### Tuning the volume per atom of Cu2ZnSnSe4 (I-4) through the biaxial strain in the (110) plane

For Cu2ZnSnSe4 (I-4), we search for the biaxial strain in the (110) plane that gives a volume per atom of 22.928 Å³, within 0.030 Å³, using PBEsol as implemented in VASP 6.6.1. We compute this quantity only at 0, +0.75, +1.5 and +2.25 %.

Starting at +2.25 %, we obtain a value of 23.313 Å³. So far the value is too high. The known trend that stretching a crystal usually gives it more volume points toward +0.75 %, and the run there produces 22.909 Å³. This result lies within the tolerance, and the search ends.